This memo describes a search for the share of N replaced by C at which HfN (rock salt) has a Debye temperature of 383 K, with a tolerance of 5 K. The calculations use SevenNet-0 in SevenNet. Calculations are available only at the following settings: 0, 25, 50, 75 and 100 %.

A first calculation at 75 % yields 479 K. With the value too high and only one run available, the correct direction is unknown. A run at 25 % gives 420 K.

The change was in the correct direction but insufficient, so the search continues further to 0 %, where the value is 385 K. This is within the tolerance of the target, and the search ends.

A summary of the runs, arranged in the order in which they were made, is given in the following table.

```json
[
  {"share replaced (%)": 75, "elastic Debye temperature (K)": 479},
  {"share replaced (%)": 25, "elastic Debye temperature (K)": 420},
  {"share replaced (%)": 0, "elastic Debye temperature (K)": 385}
]
```